## How the biaxial strain in the (0001) plane must be set to reach the wanted strain normal to the plane in GaInS2 (R3m)

The strain normal to the plane of GaInS2 (R3m) is to be brought to 1.112 %, within 0.100 %, by choosing the biaxial strain in the (0001) plane. Each run is a PBE+D3(BJ) calculation in VASP 6.6.1. We may carry out runs at -2, -1, +1 and +2 % and at no intermediate or additional settings.

At +2 % the result is -1.347 %.

At present the value is too low. It is known that a crystal that is stretched in a plane usually gets thinner across it, so the search moves to +1 %. This gives -0.680 %.

A straight line through the two latest results meets the target near -1.7 %, so the next run is at -2 %: 1.163 %.

That is close enough to the target, so we stop here.